Tuning the uniaxial stress of V2Se8I (I422) by strain along [110] under uniaxial stress

The target was a uniaxial stress of -0.312 GPa for V2Se8I (I422), with a tolerance of 0.030 GPa, and the setting to find was the strain along [110] under uniaxial stress. All runs used PBE in VASP 6.6.1. Runs were possible at -1.5, -0.75, +0.75 and +1.5 % and at no other settings.

I started at -0.75 %, which gave -0.111 GPa. With the result too high, I used the fact that more stretching needs more tensile stress to pick the side of the next step. -1.5 % gave -0.323 GPa. Since that was close enough to -0.312 GPa, no further runs were needed. By interpolation between the runs, the value of exactly -0.312 GPa corresponded to roughly -1.461 %.